Picking one of the crystals of space group I4/mmm by its density

Our task is to find a crystal. It should have a density of 4.317 g/cm³, within 0.300 g/cm³. The candidates are 10 crystals of space group I4/mmm, and we calculate them one by one with PBEsol in VASP 6.6.1. We already know the mean atomic mass of each candidate. They are shown in the table below.

```json
[
  {"candidate": "InAu3", "mean atomic mass (u)": 176.4},
  {"candidate": "BaNb2PbO6", "mean atomic mass (u)": 62.6},
  {"candidate": "InAg4Sn2Sb", "mean atomic mass (u)": 113.2},
  {"candidate": "In3Sn", "mean atomic mass (u)": 115.8},
  {"candidate": "HfTa3O8", "mean atomic mass (u)": 70.8},
  {"candidate": "NbMo2", "mean atomic mass (u)": 94.9},
  {"candidate": "Sr2Fe2S2OF2", "mean atomic mass (u)": 45.0},
  {"candidate": "Rb4SrMgZn2F12", "mean atomic mass (u)": 40.6},
  {"candidate": "Co4Ir", "mean atomic mass (u)": 85.6},
  {"candidate": "Hf4TaC5", "mean atomic mass (u)": 95.5}
]
```

For crystals of space group I4/mmm, a higher mean atomic mass mostly goes with a higher density. Earlier results show this. It helps us pick the next candidate. The search starts at In3Sn. There the density is 7.433 g/cm³. The result is above what we want. We turn to Co4Ir, which has a lower mean atomic mass of 85.6 u. Its calculation gives 12.702 g/cm³. This step did not help. The result for Co4Ir went the wrong way. The mean atomic mass is only a rough guide. So we keep searching. Since we are above the target, the next candidate should have a lower mean atomic mass. We choose Rb4SrMgZn2F12, whose mean atomic mass is 40.6 u, and get 4.416 g/cm³. Here we have found the crystal we were looking for. No more candidates need checking.